We searched 11 crystals of space group Cm for an effective electron mass of 1.209 mₑ (tolerance 0.050 mₑ), calculating one candidate after another with PBE in VASP.

The band gap of each candidate is already known from earlier calculations:

| candidate | band gap (eV) |
|---|---|
| MgCdSn3Se5 | 0.38 |
| YGa4InN6 | 1.36 |
| Ba4Cu2Se3O3 | 0.34 |
| Cs4TeSe5 | 0.77 |
| Cd5Te2Se2S | 0.38 |
| Al5InSb5As | 0.50 |
| Li2TiCu2S4 | 1.53 |
| AlGaIn4AsP5 | 0.62 |
| Zn2Al3GaO8 | 2.20 |
| Al2GaIn2N5 | 1.08 |
| SrZrO3 | 3.63 |

Going by earlier results for crystals of space group Cm, candidates with a larger band gap should mostly have a larger effective electron mass, so the choice is made on that basis.

1. The search starts with Cd5Te2Se2S, giving 0.055 mₑ.
2. Since the value falls short, we chose Zn2Al3GaO8, with a larger band gap of 2.20 eV, and obtained 0.295 mₑ.
3. Below the target, hence a larger band gap: SrZrO3, with 3.63 eV, gives 1.355 mₑ.

The search ends without a match. Judging by the results so far and the rule that guided the search, the crystal sought should have a band gap between 2.20 eV and 3.63 eV, but none of the untried candidates falls within that range. The closest result was that of SrZrO3, at 1.355 mₑ.